We want the biaxial strain in the (0001) plane at which AlGaSbAs (R3m) has a density of 4.94 g/cm³, give or take 0.01 g/cm³. To find it we run PET-MAD-S 1.6+D3(BJ) calculations with UPET 0.3.1. We're limited here, because the only settings available for a run are -2, -1, 0, +1 and +2 %.

Our opening run at 0 % yields 4.79 g/cm³. What we have so far is too low. Physics helps here: stretching a crystal usually lowers its density. Following that, the next setting is −2 %, and it gives 4.94 g/cm³. So we have hit the target of 4.94 g/cm³ within the tolerance, and it took two runs in total.